### Finding the crystal among crystals that contain gallium with the wanted transverse speed of sound

Which of these 12 crystals that contain gallium has a transverse speed of sound of 3.784 km/s, within 0.100 km/s? We calculate the transverse speed of sound one candidate at a time with r2SCAN in the unnamed code.

From previous calculations we know the volume per atom for every candidate. Here they are:

```
candidate           volume per atom (Å³)
Ga2Au (CdI2 type)                   17.9
ScGaO3 (P6_3cm)                     10.9
YGaO3 (P6_3cm)                      12.3
AlGa3In2N6 (P31m)                   12.5
GaRu (CsCl type)                    13.5
Ga2SbP (P-4m2)                      24.3
AlGa2In3Sb6 (C222)                  32.0
LaGa2Ag3O6 (C2/m)                   14.0
Sr2GaSbO6 (P4/mmm)                  12.4
ScAlGa2O6 (R3)                       9.8
Ga3InSb2As2 (Fmm2)                  27.1
GaCdBiTe (R3m)                      33.6
```

Earlier results for crystals that contain gallium show that those with a larger volume per atom mostly have a lower transverse speed of sound. We use this to guide the choice.

We began with Ga2SbP, whose transverse speed of sound comes out at 2.951 km/s. The result is below the target, so the next pick has a smaller volume per atom. That is Ga2Au, with 17.9 Å³, and it gives 1.389 km/s. For Ga2Au the result moved away from the target, which shows that the volume per atom alone does not settle it. The search continues. To bring the value up to the target, we chose a crystal with a smaller volume per atom, namely ScGaO3 at 10.9 Å³. The result is 4.306 km/s. Drawing a straight line through the two latest results, the target should sit at a volume per atom of roughly 12.2 Å³. Among those left, YGaO3 is nearest at 12.3 Å³. Its result is 3.789 km/s. With that, we have found the crystal we wanted, and no further candidates need checking.